The aim of this series of runs is to find the biaxial strain in the (001) plane at which the minimum direct gap of Na2PtO3 (Fddd) reaches 1.560 eV, within 0.005 eV. Each run is a WC calculation in SIESTA. The geometries come from an earlier relaxation with PBE and were kept as they were for the present calculations. The settings available for runs are -3, -2, -1 and 0 %, and each run uses exactly one of them.

The first run, at 0 %, gives 1.492 eV. The search began at one end of the settings, where the result turned out too low. Only one direction was left open after that, and the following run, at −2 %, gave 1.587 eV. According to a linear estimate based on the last two runs, the target is reached at about −1.4 %. The nearest available setting is −1 %, where the result is 1.561 eV. This meets the target of 1.560 eV within the tolerance, and the search stopped after three runs in total.